## Transverse speed of sound across crystals that contain copper and the search for a target value

Using PET-OMat-S in UPET 0.3.1, the transverse speed of sound of 12 crystals that contain copper is calculated one at a time until one comes to 2.210 km/s, within 0.020 km/s. From earlier calculations, the volume per atom of each candidate is already known. Here they are:

| candidate | structure | volume per atom (Å³) |
|---|---|---|
| AlNiCu2 | Cmmm | 12.1 |
| Cu3Rh | R-3m | 12.6 |
| NiCuRh | P3m1 | 12.5 |
| TiNbCu | P4/nmm | 15.7 |
| Al3Cu2Sn | Fmm2 | 16.4 |
| InCuSe2 | I-42d | 25.4 |
| Sc2CuAg | Heusler | 18.8 |
| Lu2Ga8Cu | P4/mmm | 18.3 |
| Sc3HfCu8 | R3m | 15.0 |
| ScCu | CsCl type | 17.2 |
| Al5Cu5Ru2 | R3 | 13.5 |
| Fe2CoCu | Pmmm | 11.4 |

For crystals that contain copper, earlier results suggest that the volume per atom and the transverse speed of sound mostly move in opposite directions: a larger volume per atom tends to mean a lower transverse speed of sound. I chose the candidates with this in mind. Starting with Cu3Rh, the result was 2.607 km/s. That is too high, so the next candidate has a larger volume per atom: Lu2Ga8Cu, with 18.3 Å³. It gave 2.030 km/s. A straight line through the last two results puts the target at a volume per atom of about 16.5 Å³. Of the candidates left, Al3Cu2Sn comes nearest, at 16.4 Å³, and it gave 2.228 km/s. That matches the target of 2.210 km/s within the tolerance, so this is the crystal I was looking for. It took three runs to find it.